### Crystals that contain phosphorus with a specified bulk modulus

Problem: which of 15 crystals that contain phosphorus has a bulk modulus of 28 GPa within 3 GPa? The bulk modulus is calculated one candidate at a time with PBE in VASP.

Values of mean nearest-neighbour distance for the candidates, from earlier calculations:

```json
[
  {"candidate": "B6Sb3As2P (P31m)", "mean nearest-neighbour distance (Å)": 2.084},
  {"candidate": "Al3SbAsP (Imm2)", "mean nearest-neighbour distance (Å)": 2.489},
  {"candidate": "Al2Ga3InP6 (Pm)", "mean nearest-neighbour distance (Å)": 2.396},
  {"candidate": "Na6BiP (P-6m2)", "mean nearest-neighbour distance (Å)": 2.973},
  {"candidate": "Ga3SbAsP (P3m1)", "mean nearest-neighbour distance (Å)": 2.474},
  {"candidate": "Ru2AsP (Pmc2_1)", "mean nearest-neighbour distance (Å)": 2.326},
  {"candidate": "In5Sb2As2P (R3m)", "mean nearest-neighbour distance (Å)": 2.688},
  {"candidate": "Al4As3P (P-43m)", "mean nearest-neighbour distance (Å)": 2.434},
  {"candidate": "Al5P4N (Imm2)", "mean nearest-neighbour distance (Å)": 2.198},
  {"candidate": "Al2In2AsP3 (Cmm2)", "mean nearest-neighbour distance (Å)": 2.458},
  {"candidate": "Al2SbP (P3m1)", "mean nearest-neighbour distance (Å)": 2.471},
  {"candidate": "Mg4PBr5 (P-62m)", "mean nearest-neighbour distance (Å)": 2.580},
  {"candidate": "LiMgP (Pnma)", "mean nearest-neighbour distance (Å)": 2.549},
  {"candidate": "AlInP2 (P-4m2)", "mean nearest-neighbour distance (Å)": 2.442},
  {"candidate": "Ga4SbAsP2 (Amm2)", "mean nearest-neighbour distance (Å)": 2.449}
]
```

Earlier results for crystals that contain phosphorus show that those with a larger mean nearest-neighbour distance mostly have a lower bulk modulus. This guides the choice of the next candidate.

Starting with Ga4SbAsP2, the calculated bulk modulus is 62 GPa. The result exceeds the target. The next candidate has a larger mean nearest-neighbour distance: Mg4PBr5 (2.580 Å), giving 28 GPa. With this result the crystal matches the target of 28 GPa within the tolerance, and the search stops.